What pressure gives P (R-3m) the wanted minimum direct gap

Question: at which pressure does the minimum direct gap of P (R-3m) reach 2.7 eV, within 0.2 eV? I answer it with LDA calculations in Elk 10.4.9. The structures were relaxed beforehand with HSE06+D3, not with the method used here. Runs are possible at 0, 2, 4 and 6 GPa only, so I have to work with those points.

First run at 0 GPa: 3.0 eV.

My first run was at one end of the range of settings, and its value came out too high. That leaves only settings on one side, so I ran 2 GPa next. It gives 2.2 eV. No setting reaches 2.7 eV within the tolerance. The neighbouring settings 0 GPa and 2 GPa give results on either side of it, but neither is close enough. The closest is 0 GPa, at 3.0 eV. A straight line between the two results reaches 2.7 eV at about 0.7 GPa.